## Finding the biaxial strain in the (11-20) plane at which Ge2PbC (R3m) reaches the wanted mean nearest-neighbour distance

The question here is at which biaxial strain in the (11-20) plane the mean nearest-neighbour distance of Ge2PbC (R3m) reaches 2.170 Å, within 0.001 Å. I answered it with PBEsol calculations in VASP 6.6.1. I should say that runs are possible at -1.6, -0.8, 0, +0.8 and +1.6 % and at nothing in between.

I started at +1.6 %, which gave 2.188 Å. The value so far is too high. Since stretching a crystal usually moves its atoms apart, the next setting belongs on the side that corrects this, so I tried 0 %, which gives 2.179 Å. Drawing a straight line through the last two results puts the target at roughly -1.60 %. The closest setting I could use was -1.6 %, and it gave 2.161 Å. Going by a straight line through the last two points, the target should be reached near -0.80 %. The nearest available setting, -0.8 %, gave 2.170 Å. That meets the target within the tolerance, so there was no need to go further. In all, the search used four runs.